Search among crystals that contain indium for a target formation energy

Goal: find which of 9 crystals that contain indium has a formation energy of -3.0818 eV/atom, within 0.0600 eV/atom. Candidates are calculated one at a time with SevenNet-l3i5 in SevenNet 0.13.0. For each candidate, the mean nearest-neighbour distance from earlier calculations is listed below.

```
candidate    structure  mean nearest-neighbour distance (Å)
NaInSnO4        Pmc2_1                                2.138
Lu3Al4InO12         R3                                1.950
GaInCu2S4          I-4                                2.340
Ga3In3TeSe5         Pm                                2.830
In6Sb3As2P        P31m                                2.689
Sc3In5N8          P222                                2.133
InAuO2            R-3m                                2.111
MgGaIn2          I-4m2                                3.145
In2Cu3Rh3         R-3m                                2.674
```

Earlier results for crystals that contain indium show that those with a larger mean nearest-neighbour distance mostly have a higher formation energy. This guides the choice.

Ga3In3TeSe5 comes first and gives -0.3756 eV/atom.

Since the value is too high, we pick Lu3Al4InO12, whose mean nearest-neighbour distance is smaller at 1.950 Å. The result is -3.0496 eV/atom.

This is the crystal that was looked for, and the search ends.